Problem: which of 11 crystals that contain tantalum has a formation energy of 0.19 eV/atom, within 0.03 eV/atom? The formation energy is calculated with PET-OMAD-S in UPET 0.3.1, one candidate at a time.

Earlier calculations give the volume per atom for each candidate, as listed below.

| candidate | volume per atom (Å³) |
|---|---|
| Ta2Nb2AsN3 (C2) | 12.507 |
| Ta3As5 (Pmmm) | 16.617 |
| TaPt (P4/mmm) | 15.857 |
| TaWMo (Amm2) | 16.128 |
| TiTaW2Mo4 (P4/mmm) | 15.595 |
| Ta3Nb5N8 (Pm) | 10.443 |
| Zr2Ta2SiC3 (R3m) | 13.270 |
| TiTa3C4 (P4/mmm) | 10.705 |
| ZrTaW2Si8 (C222) | 14.207 |
| ScTaC2 (Fd-3m) | 11.445 |
| Sc3Ta2 (P3m1) | 20.322 |

In earlier results for crystals that contain tantalum, the volume per atom and the formation energy mostly rise together: a larger volume per atom, a higher formation energy. This trend guides the search among the candidates.

We start with Zr2Ta2SiC3. The result is -0.76 eV/atom.

The last result is too low, so the next candidate has a larger volume per atom: Ta3As5, with 16.617 Å³. It gives -0.12 eV/atom.

To raise the result, Sc3Ta2 is taken next, with a larger volume per atom of 20.322 Å³. It gives 0.18 eV/atom.

The tolerance is met, and the search ends with this crystal.